Which share of Hf replaced by Zr brings the lattice parameter c of CaHfTe3 (Pnma) to 7.2393 Å, within 0.0006 Å, can be answered with PBEsol calculations in CP2K, and that is what was done here. The choice is restricted to 0, 25, 50, 75 and 100 %, since those are the only settings at which runs can be made.

At 50 %, the first result is 7.2354 Å. The value is below the target. With only one run there is no way to know which direction helps, so a second calculation at 25 % follows and yields 7.2346 Å. The change went the wrong way, so the next run is at 75 %, on the other side. That yields 7.2394 Å. That is within the tolerance of the target, so the search stops here. For exactly 7.2393 Å, the interpolation between runs points to roughly 74.4 %.